Which of 9 sheets that contain molybdenum has a density of states near the Fermi level of 0.567 states/eV per atom, within 0.008 states/eV per atom? The density of states near the Fermi level is calculated for one candidate at a time with PBE in CP2K. Previous calculations give the following mean nearest-neighbour distances for the candidates.

```
candidate,mean nearest-neighbour distance (Å)
Ta4MoS10,2.4544
TiMoS4,2.4163
ReMoO6,1.8060
ZrMoS4,2.4710
HfMoS4,2.4670
TiMo2Se3S3,2.4607
MoSnS4,2.4628
TaMoTe2S2,2.5678
NbMoSeS3,2.4602
```

The selection is guided by a trend seen in earlier results for sheets that contain molybdenum: those with a larger mean nearest-neighbour distance tend to have a higher density of states near the Fermi level.

The first candidate is ZrMoS4, with a density of states near the Fermi level of 0.601 states/eV per atom.

Since the value exceeds the target, the next candidate has a smaller mean nearest-neighbour distance. This is TiMoS4 (2.4163 Å), which yields 0.566 states/eV per atom.

Since the value is sufficiently close to the target of 0.567 states/eV per atom, this is the crystal that was being looked for. The search required two runs.